Matching a target minimum direct gap within crystals of three elements

Which of these 13 crystals of three elements reaches a minimum direct gap of 3.046 eV (within 0.090 eV)? We check one candidate after another with HSE06@PBE calculations in GPAW. These calculations start from structures that had already been relaxed with PBE+D3(BJ).

Here are the candidates with their known mean atomic mass:

| candidate | structure | mean atomic mass (u) |
|---|---|---|
| ZnSnTe2 | R3m | 109.82 |
| PdPtCl4 | Pc | 73.88 |
| GaTlS2 | P3m1 | 84.56 |
| HfSeS | P6_3mc | 96.51 |
| MgSn5O6 | P4mm | 59.49 |
| LiAsI4 | C2/m | 98.24 |
| MgSn3O4 | I4mm | 55.55 |
| As4P3Br3 | Cm | 63.23 |
| Mo4SeS7 | P3m1 | 57.27 |
| AlB5N6 | R32 | 13.76 |
| W2Te3Se | P-3m1 | 138.24 |
| GaInSe2 | Pmn2_1 | 85.62 |
| LiICl2 | R-3m | 51.19 |

Earlier results for crystals of three elements show that those with a higher mean atomic mass mostly have a smaller minimum direct gap. We use that to pick the next candidate.

We start with MgSn5O6, which gives 2.131 eV.

To bring the value up, we choose a crystal with a lower mean atomic mass, namely MgSn3O4 (55.55 u). The result is 2.551 eV.

That is too low, so we pick a crystal with a lower mean atomic mass next: LiICl2, whose mean atomic mass is 51.19 u. It gives 3.046 eV.

This is close enough to the target of 3.046 eV, so the search ends with this crystal after three runs.